**Which of the crystals of space group R3 has the degree of spin polarisation near the Fermi level we want**

We search 12 crystals of space group R3 for a degree of spin polarisation near the Fermi level of 18.7 %, within 3.0 %, calculating one candidate at a time with r2SCAN in VASP. We take the crystal structures as relaxed beforehand with PBE, and compute everything here on top of them.

For each candidate, the mean atomic mass is already known. Here it is:

| candidate | mean atomic mass (u) |
|---|---|
| MnSnTe3 | 111.29 |
| Fe2RuBiO6 | 51.77 |
| VAl2BiO6 | 40.99 |
| TiFe2BiO6 | 46.45 |
| TiIn3O6 | 48.83 |
| ZnCuPb2O6 | 63.93 |
| TiGa3O6 | 35.30 |
| Mn3CrGe4 | 63.42 |
| MnSnS3 | 53.97 |
| MnSnSe3 | 82.11 |
| ScMnBi2O6 | 61.38 |
| Al2RuBiO6 | 46.00 |

If we look at earlier results for crystals of space group R3, a higher mean atomic mass mostly comes with a lower degree of spin polarisation near the Fermi level. We choose the next candidate with that in mind.

We begin with ScMnBi2O6 and get 100.0 %.

The result is above the target, so we go for a higher mean atomic mass. With MnSnTe3, at 111.29 u, we get 20.2 %.

That is the one we want, so we stop the search after two runs.